This search asks at which pressure the volume per atom of Na2Te (antifluorite) reaches 26.11 Å³, within 0.30 Å³. PBEsol calculations in Quantum ESPRESSO answer it. For this question, the data set offers runs at 0, 2, 4 and 6 GPa and nowhere else.

At 0 GPa, the first calculation yields 31.82 Å³.
The current value is too high, and pressure lowers the volume per atom. The search therefore continues with 2 GPa, where it finds 29.28 Å³.
A straight line through the last two runs reaches the target at about 4.5 GPa. The nearest available setting is 4 GPa, which gives 27.52 Å³.
The last two runs, joined by a straight line, point to about 5.6 GPa. The closest available setting, 6 GPa, gives 26.17 Å³.
The result is close enough to the target, and no further run is needed.